## Finding the biaxial strain in the (0001) plane that gives In3AsP2 (P3m1) a target volume per atom

I want the biaxial strain in the (0001) plane at which the volume per atom of In3AsP2 (P3m1) reaches 26.8 Å³, within 0.1 Å³. I calculate it with GFN1-xTB in tblite 0.8.0. My choice is limited to -2, -1, 0, +1 and +2 %.

Starting point 0 %. Result: 27.1 Å³. I need to correct a value that is too high. Given that stretching a crystal usually gives it more volume, the setting to try is −2 %. It yields 26.4 Å³.

A linear estimate gives about −0.9 %. I take −1 %, the nearest setting, and get 26.7 Å³. That is within the tolerance, so I stop here.